This example asks at which shear strain between [0001] and [11-20] the mean nearest-neighbour distance of Ru (hcp) equals 2.6512 Å, to within 0.0030 Å. We answer it by calculations in LAMMPS with EAM. Calculations are available only at the following settings: 0, +1.5, +3 and +4.5 %.

The search begins at +4.5 %, where the result is 2.6014 Å.

Since the first run already sat at one end of the range of settings and its value was too low, the remaining candidates all lie on one side of it. Of these, +1.5 % comes next, and it gives 2.6359 Å.

If we draw a straight line through the last two results, it meets the target near +0.2 %. We run at 0 %, the closest setting available, and obtain 2.6522 Å.

This is within the tolerance of the target, so the search ends here.